### Searching crystals of four elements for a target mean nearest-neighbour distance

The goal is a crystal with a mean nearest-neighbour distance of 2.1942 Å, within 0.0200 Å. The candidates are 12 crystals of four elements. We compute them one after another with PBEsol in VASP 6.6.1.

The following table gives the known mean atomic mass for all candidates.

```
candidate    structure  mean atomic mass (u)
TaNb2VO10           Pm                  41.3
Mg3PtTe2Se2       Pmmm                  85.1
Al4CN2O          I-42m                  20.5
CoNiPd2Ge2       P-6m2                  79.3
Al8CoNi4Cu        P2/m                  40.9
Zn2AlGa3O8        R-3m                  35.4
Mg2SiGeO6           R3                  24.5
HfSi2Ge2C         Imm2                  65.3
MgZr2PbO6         Pmm2                  51.0
Ba2TiPbO6         Amm2                  62.6
MgHfAl2O6        I-42m                  35.3
BaY2MnO5          Immm                  50.0
```

In earlier results for crystals of four elements, a higher mean atomic mass usually accompanies a larger mean nearest-neighbour distance. Candidates are chosen with this in mind.

Ba2TiPbO6 is calculated first. The result is 2.1277 Å.

Since the value is below the target, we try HfSi2Ge2C, with a higher mean atomic mass of 65.3 u. This gives 2.1764 Å.

This crystal is therefore the one sought, and the search ends.